Which of 10 crystals that contain gallium has a mean nearest-neighbour distance of 2.5085 Å, to within 0.0200 Å? To answer this, the mean nearest-neighbour distance is calculated candidate by candidate with PBE, using SIESTA. The candidates are listed below together with their mean atomic mass, which is known beforehand.

```
candidate	mean atomic mass (u)
SrGa2Sn2 (Imm2)	93
TaGaAs (C2)	109
Ga2CuPt (P4/mmm)	100
AlGaSbP (Pmm2)	62
Ga4In4Sb5AsP2 (Fmm2)	93
Al3GaSb2As2 (Fmm2)	68
AlGaSbP (R3m)	62
YGaN2 (P-4m2)	47
Ga4In4Sb3As5 (P3m1)	92
Ga3AlN4 (P-43m)	37
```

Since earlier results for crystals that contain gallium show a larger mean nearest-neighbour distance mostly accompanying a higher mean atomic mass, this relation serves as a guide in the search.

The first candidate is SrGa2Sn2, for which the mean nearest-neighbour distance comes out as 2.9163 Å. Because the last result is too high, we move to AlGaSbP (Pmm2), whose mean atomic mass of 62 u is lower. The calculation yields 2.5042 Å. That agrees with the target of 2.5085 Å closely enough, so this is the crystal in question, and the search stops.